Problem: which of 14 crystals that contain magnesium has a band gap of 1.695 eV, to within 0.100 eV? We calculate the band gap with rSCAN in VASP 6.6.1, one candidate at a time.

The table below lists the mean nearest-neighbour distance for each candidate, taken from earlier calculations.

<table>
<tr><th>candidate</th><th>structure</th><th>mean nearest-neighbour distance (Å)</th></tr>
<tr><td>Mg2Sc2GaInC4</td><td>I-42m</td><td>2.2263</td></tr>
<tr><td>MgScInC2</td><td>P-4m2</td><td>2.2894</td></tr>
<tr><td>Mg3Bi</td><td>Cu3Au type</td><td>3.2421</td></tr>
<tr><td>MgZnO2</td><td>R3m</td><td>1.9643</td></tr>
<tr><td>Mg2Cd2SeS3</td><td>Amm2</td><td>2.4910</td></tr>
<tr><td>LaMg</td><td>CsCl type</td><td>3.4394</td></tr>
<tr><td>BaCaMg4Bi4</td><td>P2/m</td><td>3.0262</td></tr>
<tr><td>MgScAu2</td><td>Heusler</td><td>2.8800</td></tr>
<tr><td>NaMgAs</td><td>P4/nmm</td><td>2.7628</td></tr>
<tr><td>MgO</td><td>rock salt</td><td>2.0935</td></tr>
<tr><td>Mg2ZnCdSeS3</td><td>Amm2</td><td>2.4382</td></tr>
<tr><td>Ba4MgO5</td><td>I4/m</td><td>2.4096</td></tr>
<tr><td>MgGeCS</td><td>Pmm2</td><td>2.1047</td></tr>
<tr><td>Mg2Ge2SeC2S</td><td>Fmm2</td><td>2.1263</td></tr>
</table>

Among crystals that contain magnesium, a larger mean nearest-neighbour distance has so far mostly gone with a smaller band gap. This guides the choice of the next candidate. For Ba4MgO5, the first crystal we calculate, the band gap is 2.635 eV. The value exceeds the target. Next is NaMgAs, with a larger mean nearest-neighbour distance, namely 2.7628 Å. The calculation gives 1.648 eV. This is the crystal that meets the target of 1.695 eV, so the search is complete.